We want to know the biaxial strain in the (10-10) plane for which the volume per atom of ZnHgTeSe (R3m) comes to 27.50 Å³ within 0.04 Å³. Calculations with PBEsol, carried out in SIESTA 5.4.2, will tell us. The set of possible settings is fixed: runs can be made at -3, -2, -1 and 0 %, but not at any other value.

We begin with a run at -1 %, which gives 27.78 Å³.
Since the value is too high and stretching a crystal usually gives it more volume, there is no need to test settings on the other side. The next run, at -3 %, produces 27.21 Å³.
The linear estimate based on the last two runs is about -2.0 %. Since -2 % is the nearest setting we have, we run there and find 27.49 Å³.
This lies within the tolerance of the target, so the search ends here.